The task is to find the strain along [0001] under uniaxial stress at which Ge7Pb (P3m1) has a density of 5.707 g/cm³, within 0.007 g/cm³, using PBE in VASP 6.6.1. Calculations are available only at the following settings: -2, -1, 0, +1 and +2 %.

At +1 %, the first run yields 5.669 g/cm³.

It is known that stretching a crystal usually lowers its density. As the value is too low, the search moves to 0 % and obtains 5.705 g/cm³. The value falls inside the tolerance around the target, 5.707 g/cm³, and the search ends.